**Which of the films that contain tellurium has the wanted electron affinity**

Among 9 films that contain tellurium, we look for one with an electron affinity within 0.03 eV of 4.04 eV. Calculations with PBEsol in GPAW 26.7.0 are run for one candidate at a time. These calculations use structures that had already been relaxed with r2SCAN. For each candidate the band gap is already known from earlier calculations:

| candidate | crystal structure | film | band gap (eV) |
|---|---|---|---|
| Mg5Te3Se2(100) | C2/m | 4.6 Å | 1.26 |
| Mg2TeSe(11-20) | – | 8 Å, Te at the surface | 2.66 |
| Pb2TeS(11-20) | R-3m | 8.9 Å | 1.11 |
| TiRuTe(110) | half-Heusler | 10.7 Å | 0.28 |
| MgCdHgTe3(010) | Imm2 | 4.6 Å | 1.79 |
| ZnTe(110) | zinc blende | 17.5 Å | 1.53 |
| MgTe(110) | rock salt | 16.7 Å | 0.35 |
| Cd3TeSe2(10-10) | P6_3mc | 3.8 Å | 1.69 |
| Cd4TeSeS2(010) | Cm | 10.7 Å | 1.36 |

Earlier results for films that contain tellurium show that those with a larger band gap mostly have a smaller electron affinity. This guides the choice.

The search starts with Mg2TeSe(11-20), which gives 3.41 eV.

This is too low, so the next candidate should have a smaller band gap: Cd4TeSeS2(010), with 1.36 eV. It gives 4.31 eV.

A straight line through the last two results puts the target at a band gap of about 1.75 eV. Among the remaining candidates, MgCdHgTe3(010) comes nearest, with 1.79 eV, and gives 3.60 eV.

The linear estimate from the last two results is a band gap of about 1.52 eV. Of the crystals left, ZnTe(110), at 1.53 eV, is nearest, and it gives 3.64 eV.

We can now state the result of the search. Based on what has been computed and on the rule that directed the choices, the band gap we are looking for lies between 1.36 eV and 1.53 eV. No untried candidate falls within these limits. The closest result remains that of Cd4TeSeS2(010), at 4.31 eV.